Screening of crystals that contain germanium for a given maximum zone-centre phonon frequency without LO shift

This section searches 11 crystals that contain germanium for a maximum zone-centre phonon frequency without LO shift of 372.75 cm⁻¹ ± 20.00 cm⁻¹. Calculations use r2SCAN in VASP, one candidate at a time. Values of the bulk modulus, known from earlier calculations, are:

| candidate | structure | bulk modulus (GPa) |
|---|---|---|
| GeC | P3m1 | 188.6 |
| Si3Ge | C2/m | 92.1 |
| Si2GeSnO8 | Cmmm | 269.8 |
| Si7Ge | I-42m | 94.8 |
| SiGe2Sn | P-4m2 | 67.7 |
| SiGe | Pmma | 86.2 |
| BaGeF6 | R-3m | 61.2 |
| GeSn3O8 | Cmmm | 226.1 |
| Mg2Ge | P4/nmm | 55.7 |
| Li3Ge | Fm-3m | 35.0 |
| NiGe | CsCl type | 150.5 |

For crystals that contain germanium, earlier results indicate that the maximum zone-centre phonon frequency without LO shift is mostly higher where the bulk modulus is higher. Candidates are selected accordingly.

For GeC, the first candidate, the calculation gives 784.32 cm⁻¹. Too high. Next candidate with a lower bulk modulus: Mg2Ge (55.7 GPa), result 316.59 cm⁻¹. Fitting a straight line to the last two points gives a bulk modulus of about 71.7 GPa. SiGe2Sn, at 67.7 GPa, is the nearest match left. It yields 382.00 cm⁻¹. The result matches 372.75 cm⁻¹, so this crystal is the one sought. The search ends after three runs.